The objective is to find, among 12 crystals of four elements, a crystal whose minimum direct gap is 3.9 eV within 0.1 eV. Each candidate is calculated separately with optB88-vdW in CP2K. The crystal structures used here had previously been relaxed with r2SCAN. The mean atomic masses of the candidates are known beforehand and are tabulated below.

| candidate | structure | mean atomic mass (u) |
|---|---|---|
| ZrZnCu2Se4 | I-42m | 74.95 |
| LaLuAl2O6 | P4/mmm | 46.38 |
| YGaIn4N6 | Cm | 58.50 |
| Ba3SrTa2O9 | P6_3/mmc | 67.03 |
| Cs2Cd2Br3Cl3 | Pmm2 | 83.67 |
| Sr6BiPN2 | Fm-3m | 79.37 |
| Cs2YAgCl6 | Fm-3m | 67.53 |
| ZnPb2Te2Se | P3m1 | 135.66 |
| Na3LiNb4O12 | C2 | 31.98 |
| Cs2SnPbF6 | P4/mmm | 70.57 |
| LaSn2BiO6 | R-3 | 68.13 |
| La2YAlO6 | P4/mmm | 48.97 |

For crystals of four elements, earlier results indicate that the minimum direct gap is mostly smaller where the mean atomic mass is higher. This trend is used to select the next candidate.

A first calculation, for YGaIn4N6, gives 0.7 eV. Since the result falls short of the target, the next candidate should have a lower mean atomic mass. This is Na3LiNb4O12 (31.98 u), which gives 3.9 eV. This crystal matches the target of 3.9 eV within the tolerance. The search ends after two runs.